Selection among films that contain chromium by maximum atomic spin moment

Among 10 films that contain chromium, a crystal is sought whose maximum atomic spin moment is 2.846 μB ± 0.040 μB. Candidates are calculated one by one with r2SCAN in the unnamed code.

Earlier calculations give the following values of mean nearest-neighbour distance for the candidates.

| candidate | crystal structure | film | mean nearest-neighbour distance (Å) |
|---|---|---|---|
| Ti2CrN3(010) | Immm | 8.3 Å | 2.04 |
| NaCrSe2(11-20) | R-3m | 3.7 Å | 2.53 |
| NaCr2Ag3O4(10-10) | – | 10 Å, Na at the surface | 2.04 |
| CrIn2TeO8(010) | Cmmm | 6.9 Å | 1.96 |
| TaCrO4(110) | I4_1md | 9.3 Å | 1.90 |
| Cr2Ag3AuO4(10-10) | – | 10 Å, Au at the surface | 2.04 |
| CsCrS2(11-20) | R-3m | 3.7 Å | 2.61 |
| NaCrS2(11-20) | R-3m | 5.3 Å | 2.41 |
| Cr2CuAg3O4(10-10) | – | 10 Å, Cu at the surface | 2.01 |
| Sr2CrO4(001) | I4/mmm | 6.3 Å | 2.11 |

Among films that contain chromium, a larger mean nearest-neighbour distance has in earlier results mostly gone with a larger maximum atomic spin moment. The choice of candidates follows this rule. Calculation begins with CrIn2TeO8(010), which gives 1.804 μB. Since the value lies below the target, NaCrSe2(11-20) is chosen for its larger mean nearest-neighbour distance of 2.53 Å. It yields 2.940 μB. From a straight line through the two latest results, the mean nearest-neighbour distance sought is about 2.48 Å, so NaCrS2(11-20), whose mean nearest-neighbour distance of 2.41 Å is nearest among those remaining, is calculated next. It gives 2.854 μB. With this result the crystal matches the target of 2.846 μB within the tolerance, and the search stops.